**Finding the pressure that gives HfTi2Pb3O9 (Cmmm) a chosen lattice parameter b**

The question now is at which pressure the lattice parameter b of HfTi2Pb3O9 (Cmmm) reaches 16.6358 Å, to within 0.0100 Å. I answer it with LDA calculations in VASP. My calculations are limited to the following settings: 0, 2, 4 and 8 GPa.

My first calculation is at 0 GPa. It gives 16.7536 Å. The current result is too high. I use the fact that pressure usually shortens the lattice parameters, so 4 GPa is the natural next step. It gives 16.6385 Å. This is close enough to the target of 16.6358 Å, and the search ends after two runs.